At which pressure does the volume per atom of LiH3CO3 (Pna2_1) come to 9.54 Å³, to within 0.07 Å³? Calculations with PBE+D3(BJ) in the unnamed plane-wave code are used to find out. Settings other than 0, 1, 2 and 4 GPa cannot be run.

Run 1 at 1 GPa gives 9.14 Å³. Given that the present value is too low and that pressure lowers the volume per atom, the appropriate next setting is 0 GPa. It gives 9.57 Å³. The result is within the tolerance, so no further runs are needed. Total: two runs. By interpolation between the calculated points, exactly 9.54 Å³ corresponds to roughly 0.07 GPa.